For HgSe (wurtzite), the share of Se replaced by S giving a lattice parameter c of 6.8337 Å within 0.0200 Å is sought through r2SCAN calculations in the unnamed plane-wave code. We considered exclusively the values 0, 25, 50, 75 and 100 %.

Initially, at 75 %, the value is 6.9244 Å. The value exceeds the target. Since a single run gives no direction, we try 50 % next, obtaining 6.9976 Å. Going back the other way to 100 % gives 6.8419 Å. This value is within the tolerance, and the search stops here after three runs.

In order of execution, the calculations discussed above are as follows.

```
share replaced (%)   c (Å)
75                  6.9244
50                  6.9976
100                 6.8419
```